The search is for a crystal among 15 crystals that contain selenium whose formation energy is -0.9102 eV/atom within 0.0200 eV/atom. Calculations with HSE06 in VASP are done for one candidate at a time. The following table lists the mean atomic mass of the candidates, which is known beforehand.

```
candidate	mean atomic mass (u)
MgGeSe3 (R-3)	66.8
InCdSbSe (R3m)	107.0
GaAgHg2Se3S (Cm)	106.0
Ga4Ge2SeS (I-4)	66.9
ZnHg3TeSe2S (Amm2)	123.1
Al2Ag2TeSe3 (C2)	79.3
Zn2SeS (P-4m2)	60.4
Ga2TeSe2 (I4_1md)	85.0
CdCu2SnSe2S2 (Pc)	72.5
ZrSiSe4 (I4_1/amd)	72.5
InAgTeSe (I2_12_12_1)	107.3
CdHg5Se6 (P31m)	132.4
AgSbSeS (R3m)	85.2
BeCu2GeTe3Se (P1)	83.8
GaAgHg2Se4 (I-42m)	111.8
```

The choice was guided by a trend seen in earlier results for crystals that contain selenium: a higher mean atomic mass mostly comes with a higher formation energy.

1. Starting with GaAgHg2Se4, a value of -0.4446 eV/atom is found.
2. As the result is above the target, Zn2SeS was chosen next for its lower mean atomic mass (60.4 u). This gives -0.8976 eV/atom.

With the target of -0.9102 eV/atom matched within tolerance, the search ends at this crystal after two runs.